# Finding the biaxial strain in the (100) plane that gives LiSbSe2 (I4_1/amd) a target in-plane stress

At which biaxial strain in the (100) plane does the in-plane stress of LiSbSe2 (I4_1/amd) reach -2.2 GPa, within 0.2 GPa? You answer this with PBEsol calculations in VASP 6.6.1. Only the settings -1.5, -0.75, +0.75 and +1.5 % are available for runs.

A first calculation at -0.75 % gives -1.0 GPa. So far the result is too high. We know that more stretching needs more tensile stress. This tells us which side to search, and the next run uses -1.5 %, which gives -2.1 GPa. With this result the search is complete.